**Finding the share of Al replaced by In at which AlCuO2 (R-3m) has the desired density**

At what share of Al replaced by In does the density of AlCuO2 (R-3m) reach 5.7 g/cm³, within 0.1 g/cm³? This is determined by calculations with PBEsol in VASP. Runs may be made at 0, 33.3, 66.7 and 100 %. No other settings are possible.

The search begins at 100 %, with a result of 6.4 g/cm³. The first value, obtained at the extreme setting, exceeds the target. Only one side is left open, and the next run, with 66.7 %, gives 6.1 g/cm³. A straight line through the last two runs reaches the target at about 22 %. The nearest setting available is 33.3 %, which gives 5.7 g/cm³. This agrees with the target of 5.7 g/cm³ within the tolerance. The search stops.

The runs described above are tabulated here in chronological order.

| share replaced (%) | density (g/cm³) |
|---|---|
| 100 | 6.4 |
| 66.7 | 6.1 |
| 33.3 | 5.7 |